### Candidate selection for a required mean nearest-neighbour distance among crystals that contain gallium

The task is to find which of 9 crystals that contain gallium has a mean nearest-neighbour distance of 2.69 Å, to within 0.03 Å. The mean nearest-neighbour distance is calculated for one candidate at a time with PBEsol in VASP. Each candidate's mean atomic mass is known in advance, as shown here.

| candidate | mean atomic mass (u) |
|---|---|
| Sc2GaBiO6 (Cm) | 46 |
| Ga3In2Sb4As (Cm) | 100 |
| Al2Ga3Sb2P3 (R3m) | 60 |
| Al3Ga2In3N8 (Pm) | 42 |
| AlGaAuP3 (P3m1) | 64 |
| Ga3Ir (P4_2/mnm) | 100 |
| Ga2BiSb (P-4m2) | 118 |
| ScAl4Ga3N8 (Pm) | 30 |
| GaB3Sb4 (Amm2) | 74 |

Earlier results for crystals that contain gallium show that those with a higher mean atomic mass mostly have a larger mean nearest-neighbour distance. This guides the choice of candidates.

The first calculation, for Ga3In2Sb4As, yields 2.61 Å. This is below the target, so a crystal with a higher mean atomic mass was chosen next: Ga2BiSb, whose mean atomic mass is 118 u. It gives 2.68 Å. This is the crystal sought, and the search ends after two runs.